Which of 14 crystals of three elements has a formation energy of −0.557 eV/atom, within 0.070 eV/atom? We calculate the formation energy with MACE-MPA-0 in MACE 0.3.16, one candidate at a time.

Earlier calculations give the mean nearest-neighbour distance of each candidate:

| candidate | structure | mean nearest-neighbour distance (Å) |
|---|---|---|
| CaCu2P2 | I4/mmm | 2.51 |
| Ti2RuOs | Heusler | 2.67 |
| VCrP2 | Imm2 | 2.34 |
| PdIrSi2 | P2_1/m | 2.43 |
| NiRu4Si10 | I4/m | 2.38 |
| AlCu6Rh | P-6m2 | 2.60 |
| SiSn3O8 | R-3 | 1.92 |
| SnSe2O6 | Pa-3 | 1.77 |
| MgHg4S5 | I-4m2 | 2.56 |
| Si2PbN4 | Cc | 1.80 |
| Al5P3N2 | Imm2 | 2.09 |
| MnMo2Si | Heusler | 2.59 |
| ZnCd4O5 | I4/mmm | 2.26 |
| LaScO3 | P-3m1 | 2.24 |

In crystals of three elements, a larger mean nearest-neighbour distance usually comes with a higher formation energy, according to earlier results. The search relies on this. The first calculation treats NiRu4Si10 and yields −0.405 eV/atom. Since the value is too high, we choose VCrP2, whose mean nearest-neighbour distance is smaller at 2.34 Å. Its result is −0.624 eV/atom. That is within the tolerance, so this crystal is the one sought. The search stops here.